**Finding the biaxial strain in the (010) plane that gives Ge7Sn5 (C2) its desired density**

Calculations with PBEsol, performed in VASP, are used to locate the biaxial strain in the (010) plane at which Ge7Sn5 (C2) has a density of 6.191 g/cm³, within 0.020 g/cm³. Calculations are available only at the following settings: -1.5, 0, +1.5 and +3 %.

At 0 %, the starting point, the calculation returns 6.296 g/cm³.

It is well established that stretching a crystal usually lowers its density. As the current result was too high, the setting +1.5 % was the sensible next choice, and it returned 6.179 g/cm³. This meets the target within the tolerance, and two runs were needed in all.